Which of 12 crystals with the bcc structure has a density of states near the Fermi level of 0.96 states/eV per atom, within 0.06 states/eV per atom? We calculated the density of states near the Fermi level for one candidate at a time with LDA in GPAW.

Earlier calculations give the mean nearest-neighbour distance of each candidate:

| candidate | mean nearest-neighbour distance (Å) |
|---|---|
| Ru | 2.595 |
| Pt | 2.683 |
| In | 3.170 |
| Nb | 2.808 |
| Ag | 2.754 |
| Cr | 2.416 |
| Ni | 2.354 |
| Au | 2.799 |
| Tl | 3.274 |
| Fe | 2.388 |
| Ir | 2.646 |
| Co | 2.373 |

Going by earlier results for crystals with the bcc structure, candidates with a larger mean nearest-neighbour distance should mostly have a lower density of states near the Fermi level, so the choice is made on that basis.

The search starts with Co, giving 1.54 states/eV per atom.

That is too high, so next is a crystal with a larger mean nearest-neighbour distance: Ir, at 2.646 Å. It gives 2.42 states/eV per atom.

Ir does not follow the rule of thumb: its result lies further from the target, so the mean nearest-neighbour distance alone is not enough. We continued. Since the value is too high, we look for a larger mean nearest-neighbour distance. Tl has 3.274 Å. It gives 0.42 states/eV per atom.

From the last two runs, a linear estimate points to a mean nearest-neighbour distance of about 3.104 Å. In, with 3.170 Å, is closest among the rest and yields 0.44 states/eV per atom.

The result is below the target, so we moved to Au, whose mean nearest-neighbour distance is smaller at 2.799 Å. It gives 0.28 states/eV per atom.

The rule of thumb fails for Au, whose result moved away from the target. Clearly the mean nearest-neighbour distance is not the whole story, and the search continues. Since the value falls short, we chose Pt, with a smaller mean nearest-neighbour distance of 2.683 Å, and obtained 0.94 states/eV per atom.

Pt gives 0.94 states/eV per atom, close enough to 0.96 states/eV per atom.